The question here is at which strain along [0001] under uniaxial stress the volume per atom of Ni3W2Si (P6_3/mmc) reaches 12.272 Å³, within 0.006 Å³. Calculations with PBE in the unnamed plane-wave code are used to answer it. The available settings are limited to -1.5, -1, -0.5 and 0 %, and no runs are possible between or beyond them.

The first run, at 0 %, gives 12.291 Å³. The value so far is too high. Since stretching a crystal usually gives it more volume, the next run moves to −1 %, which gives 12.235 Å³.

A straight line through the last two runs reaches the target at about −0.34 %. The nearest available setting is −0.5 %, which gives 12.262 Å³. Since −0.5 % and 0 % are adjacent settings and their results enclose 12.272 Å³ without meeting the tolerance, no setting satisfies the search. The nearest result, 12.262 Å³, belongs to −0.5 %. Linear interpolation between the two results suggests about −0.33 % for 12.272 Å³.

A complete record of the runs, kept in the order in which they were made, is given below.

```
strain (%)  volume per atom (Å³)
0                         12.291
−1                        12.235
−0.5                      12.262
```